## Finding the share of Sr replaced by Ca that gives SrO (rock salt) a chosen band gap

This section searches for the share of Sr replaced by Ca that brings the band gap of SrO (rock salt) to 4.19 eV, to within 0.02 eV, using rSCAN calculations in VASP. All structures used here had first been relaxed with PBEsol. Calculations can be run only at the settings 0, 25, 50, 75 and 100 %, so the answer has to be taken from among these values.

The result of the first run, at 0 %, is 3.72 eV. A result below the target from the first run, made at an extreme setting, leaves only one side of the range to explore. The search therefore moves to 50 %, where the value is 3.80 eV. The result approached the target but fell short, so the search continues at 75 %, which gives 3.86 eV. That step was in the right direction but too small, and the next run is at 100 %. It yields 4.19 eV. This is close enough to the target to fall within the tolerance, and the search finishes with four runs.